To find the pressure at which the volume per atom of ZrTaSiGe (Pmmm) comes to 17.13 Å³ within 0.07 Å³, we ran PBE calculations in GPAW 26.7.0. Runs were only possible at 0, 4, 8 and 12 GPa.

We started at 0 GPa, which gave 17.57 Å³. Because pressure lowers the volume per atom and the last result was too high, the next setting followed directly: 4 GPa. Its run gave 17.08 Å³. The value was within the tolerance, so we stopped after two runs.